The task is to find, among 8 crystals of space group P6_3/m that contain tellurium, a crystal whose formation energy is -0.196 eV/atom within 0.006 eV/atom. Each candidate is calculated in turn with PBEsol, using VASP. The following table lists the volume per atom of the candidates, as found in earlier calculations.

| candidate | volume per atom (Å³) |
|---|---|
| Nb3Te4 | 25.244 |
| TlFe3Te3 | 21.639 |
| V3Te4 | 22.289 |
| Cr3TlTe3 | 22.443 |
| Mn3TlTe3 | 21.861 |
| TlNi3Te3 | 21.082 |
| Ta3Te4 | 25.134 |
| TlMo3Te3 | 25.054 |

Previous results for crystals of space group P6_3/m that contain tellurium suggest that a larger volume per atom generally accompanies a lower formation energy. The choice of candidate is guided by this.

1. The search opens with TlFe3Te3, which gives -0.136 eV/atom.
2. That is too high, so we turn to a crystal with a larger volume per atom: Cr3TlTe3, whose volume per atom is 22.443 Å³. It gives -0.194 eV/atom.

This is the crystal we were looking for, so the search ends here.